# Finding a crystal with a chosen effective electron mass among crystals that contain indium

Among 15 crystals that contain indium, one with an effective electron mass of 0.16 mₑ (tolerance 0.02 mₑ) is sought. Candidates are calculated one after the other with PBE in SIESTA. The crystal structures used here had been relaxed beforehand with PBEsol. For each candidate, the band gap is already known from previous calculations. The values are:

```
candidate          band gap (eV)
ScInN2 (C2/m)              1.183
Mg2Al3InO8 (R-3m)          3.567
Al2InSb2As (Imm2)          0.902
AlInO3 (R3)                2.428
Al3InO6 (R3)               3.765
GaInS3 (R3c)               0.407
InGaZnO4 (R3m)             1.352
CaIn2Se4 (Aem2)            1.452
Y6ScInN8 (C2/m)            0.478
CsInO2 (P6_3/mmc)          2.146
Mg3GaInO6 (R3m)            2.224
GaIn4P5 (Imm2)             0.943
LuGa2InO6 (P-3m1)          1.745
YSc2In2N5 (P-1)            1.437
GaIn2BN4 (Pm)              0.844
```

For crystals that contain indium, previous results indicate that the effective electron mass is mostly larger where the band gap is larger. This trend is used to choose candidates.

The search begins with AlInO3. Its calculated effective electron mass is 0.28 mₑ.

This is too high, so a crystal with a smaller band gap is next: CaIn2Se4, whose band gap is 1.452 eV. It gives 0.21 mₑ.

Following a straight line through the last two results, the target should lie near a band gap of 0.755 eV. The closest remaining candidate, GaIn2BN4 at 0.844 eV, gives 0.15 mₑ.

This crystal is the one sought, and the search ends with three runs in total.